# Search over share of Ir replaced by Rh for a given density of AlIr (CsCl type)

For AlIr (CsCl type), the density depends on the share of Ir replaced by Rh. Runs with PET-OMAD-S in UPET find the share of Ir replaced by Rh that gives 9.565 g/cm³, within 0.300 g/cm³. The choice of setting is limited to 0, 25, 50, 75 and 100 %.

First run at 100 %. Result: 8.235 g/cm³. The value from the first run is too low. That run used an extreme setting, so only one direction is left. We take 50 % next. The result is 10.952 g/cm³. A linear estimate from the last two runs gives about 76 %. The run is made at 75 %, the nearest setting. Result: 9.600 g/cm³. This matches 9.565 g/cm³ within the tolerance. The search stops after three runs.